**Which of the crystals of three elements has the desired effective electron mass**

This section searches 14 crystals of three elements for one with an effective electron mass of 0.251 mₑ, to within 0.030 mₑ. Candidates are calculated one at a time with r2SCAN+D3(BJ) in the unnamed code. Earlier calculations give the band gap for each candidate, as shown in the following table.

| candidate | structure | band gap (eV) |
|---|---|---|
| LiCuS | half-Heusler | 1.47 |
| Y3InO6 | Pc | 4.39 |
| La2Si2O7 | P2_1/m | 5.53 |
| BiSb3Te6 | Pm | 0.40 |
| YInO3 | R32 | 3.30 |
| GaB2N3 | R32 | 1.08 |
| InSbS | C2/m | 1.15 |
| Ba2HfSe4 | I4/mmm | 0.81 |
| KNa2Cl3 | Immm | 5.81 |
| Sc3AlN4 | Pm | 1.33 |
| GaAgO2 | R-3m | 1.13 |
| Ga3InSe4 | P2_1/m | 1.22 |
| BiSbTe3 | P2/m | 0.49 |
| CdH6C2 | P2_1/c | 4.12 |

For crystals of three elements, it is known from earlier results that the band gap and the effective electron mass mostly rise together: those with a larger band gap tend to have a larger effective electron mass. This served as a guide in choosing.

The search begins with GaB2N3, for which the calculation gives 0.715 mₑ. As this is above the target, the next candidate is BiSb3Te6, whose band gap of 0.40 eV is smaller. Its calculation yields 0.119 mₑ. A linear estimate from the two most recent results places the target near a band gap of 0.55 eV. Among the crystals left, BiSbTe3, with 0.49 eV, is closest and yields 0.121 mₑ. The value falls short of the target, and the search therefore moves to a larger band gap. For Ba2HfSe4, with a band gap of 0.81 eV, the result is 0.233 mₑ. This crystal therefore meets the target of 0.251 mₑ, and no further candidates need to be examined.